### Finding the right pressure for a chosen change in volume per atom in Au3Sn (P-6m2)

At which pressure does the change in volume per atom of Au3Sn (P-6m2) reach -3.72 %, give or take 0.20 %? Calculations with AM05 in SIESTA can answer that. Runs are possible at 2.5, 5, 7.5 and 10 GPa, and at no other settings.

The first run, at 10 GPa, gives -6.61 %. The opening run sat at one end of the range of settings, and its value was too low. With only one direction left to explore, we move to 5 GPa, which produces -3.62 %.

That is within the tolerance, so the search ends here after two runs. Interpolated between the runs, the precise point for -3.72 % lies near 5.17 GPa.